Calculations with PBE+D3(BJ) in the unnamed code are used to determine the pressure at which the mean nearest-neighbour distance of TaBiSe2S2 (P3m1) equals 2.6361 Å, within a tolerance of 0.0010 Å. Each run must use one of the following settings: 0, 1.5, 3 and 4.5 GPa.

We begin at 0 GPa and obtain 2.6614 Å. Because the current value is too high and pressure usually brings the atoms closer together, the setting is moved accordingly. The run at 1.5 GPa gives 2.6521 Å. A linear estimate from the last two runs places the target near 4.1 GPa. We therefore run at 4.5 GPa, the closest setting available, and obtain 2.6363 Å. Since this is within the tolerance, the search is complete.